# Locating a desired work function among films that contain germanium

Among 15 films that contain germanium, one with a work function of 4.37 eV, within 0.04 eV, was searched for by calculating candidates one by one with PBEsol in VASP 6.6.1.

Values of the mean nearest-neighbour distance from earlier calculations are available for all candidates and are collected in the table below.

| candidate | crystal structure | film | mean nearest-neighbour distance (Å) |
|---|---|---|---|
| LaCoCuGe2(100) | I-4m2 | 4.1 Å | 2.380 |
| BeOs4Si2Ge(110) | – | 8 Å, Ge at the surface | 2.448 |
| CoNiGe2(010) | Pmn2_1 | 10.5 Å | 2.333 |
| NiPtSiGe(110) | Pmm2 | 4.7 Å | 2.335 |
| TiTaGe2(010) | Amm2 | 9.0 Å | 2.631 |
| MnPdGe(10-10) | P-62m | 4.1 Å | 2.547 |
| LaAuGe(11-20) | P6_3mc | 6.7 Å | 2.776 |
| CoIrSiGe(001) | P2_1 | 9.4 Å | 2.341 |
| Pd2W5Si5Ge3(100) | – | 8 Å, Pd at the surface | 2.579 |
| Ti2Ni3Pt3Si3Ge(110) | – | 7 Å, Ti at the surface | 2.346 |
| Pd2SiGe(100) | Pmn2_1 | 6.9 Å | 2.406 |
| PtIrSiGe(100) | Pmn2_1 | 5.4 Å | 2.384 |
| TiNiSiGe(100) | Pmn2_1 | 7.7 Å | 2.405 |
| TiTaSi3Ge(100) | C2 | 6.3 Å | 2.562 |
| GeSn3(001) | C2/c | 6.0 Å | 2.851 |

Among films that contain germanium, a larger mean nearest-neighbour distance has mostly gone with a smaller work function in earlier results. The search was guided by this relation. With LaAuGe(11-20) as the first candidate, the work function is 3.85 eV. Being too low, the value calls for a smaller mean nearest-neighbour distance. For TiTaSi3Ge(100), with 2.562 Å, the result is 4.38 eV. This crystal is therefore the one sought, and the search ended after two runs.